The aim is to find the biaxial strain in the (0001) plane at which LaCo5 (P6/mmm) has a strain normal to the plane of -1.019 % to within 0.200 %. Each run is a PBEsol calculation in Quantum ESPRESSO. Only -2, -1, +1 and +2 % can be used as settings for the runs.

Starting from -1 % gives 0.872 %. Because a crystal that is stretched in a plane usually gets thinner across it, a value that is too high points to +1 % as the next setting. That run gives -0.994 %. This meets the target within the tolerance, which ends the search.